Finding the biaxial strain in the (001) plane that gives Ge3Sn2Se5 (C2/m) a chosen density

The task is to find the biaxial strain in the (001) plane at which Ge3Sn2Se5 (C2/m) has a density of 5.86 g/cm³. A result within 0.02 g/cm³ counts. We use PBEsol in VASP. Our choice is limited to -2, -1, 0, +1 and +2 %. Any other setting is outside what we can compute.

The first run is at 0 %. It gives 6.02 g/cm³. Physics tells us that stretching a crystal usually lowers its density. The value is too high, so we step to +1 %. The result is 5.95 g/cm³. From a straight line through the last two results, we expect the target near +2.3 %. The nearest setting on offer is +2 %. There we get 5.87 g/cm³. That meets the tolerance. No further runs are needed.

Below, each run appears once, in the order in which it was made.

| strain (%) | density (g/cm³) |
|---|---|
| 0 | 6.02 |
| 1 | 5.95 |
| 2 | 5.87 |